Task: find the biaxial strain in the (001) plane at which the density of VWSi2Ge2 (P4/mmm) reaches 8.479 g/cm³, within 0.030 g/cm³. Calculations with optB86b-vdW in VASP answer this. Runs are possible only at -2, -1, 0, +1 and +2 %.

The search begins at 0 %, with a result of 8.533 g/cm³. The value is too high. Since stretching a crystal usually lowers its density, the next run uses +2 %, which gives 8.271 g/cm³.

Next is +1 %, between 0 % and +2 %, which bracket the target. It gives 8.402 g/cm³. Look at 0 % and +1 %. No other setting lies between them. The target of 8.479 g/cm³ falls between their results. But both results miss the tolerance. So the search ends with 0 % as the closest, at 8.533 g/cm³. Drawing a straight line between the two results gives about +0.4 %.